A screen of crystals that contain scandium for a chosen band gap

Among 12 crystals that contain scandium, one with a band gap of 1.24 eV, within 0.20 eV, was searched for by calculating candidates one by one with r2SCAN in VASP. Earlier calculations provide the formation energy for every candidate, as given below.

| candidate | formation energy (eV/atom) |
|---|---|
| ScSb2S4I (P4/mmm) | −0.6839 |
| Sc4InN5 (I4/mmm) | −1.7405 |
| ScAuSn (P6_3/mmc) | −0.6242 |
| ScAl2GaSe6 (R3) | −1.0305 |
| MgSc4ZnO8 (F-43m) | −3.4087 |
| Sc4HfSi2GeO14 (Cm) | −3.3567 |
| YScGa2O6 (P-3m1) | −2.9867 |
| CsScNb2O7 (P4/mmm) | −2.8718 |
| Y3Sc2InN6 (P2/m) | −1.6768 |
| Ba2ScNbO6 (Amm2) | −3.4203 |
| Sc2Ga3InN6 (P-3m1) | −0.7953 |
| Y2ScInN4 (R3m) | −1.5207 |

Guided by earlier results for crystals that contain scandium, candidates were chosen on the basis that a higher formation energy mostly goes with a smaller band gap among them.

We began with Sc4HfSi2GeO14, whose band gap comes out as 4.97 eV. Next, ScSb2S4I was chosen for its higher formation energy of −0.6839 eV/atom, since the previous value was too high. It yields 0.00 eV. Assuming a linear relation between the last two points, the target corresponds to a formation energy of roughly −1.3508 eV/atom. Among the candidates left, Y2ScInN4 is closest at −1.5207 eV/atom, and it yields 1.23 eV. No other candidates were needed, because this crystal meets the target of 1.24 eV within the tolerance.